For Si3Ge4Sn2C (R3m), the biaxial strain in the (0001) plane that gives a volume per atom of 21.923 Å³, within 0.070 Å³, is sought here with PET-OMAD-S in UPET 0.3.1. Calculations can be carried out only at the following settings: -1.5, 0, +1.5 and +3 %.

At +3 %, the first run gives 22.367 Å³. Physically, stretching a crystal usually gives it more volume. The value so far being too high, the next run uses 0 % and produces 21.401 Å³. A straight line through the last two runs reaches the target at about +1.6 %. The nearest available setting is +1.5 %, which gives 21.880 Å³. That result lies within the tolerance, so the search stops here after three runs.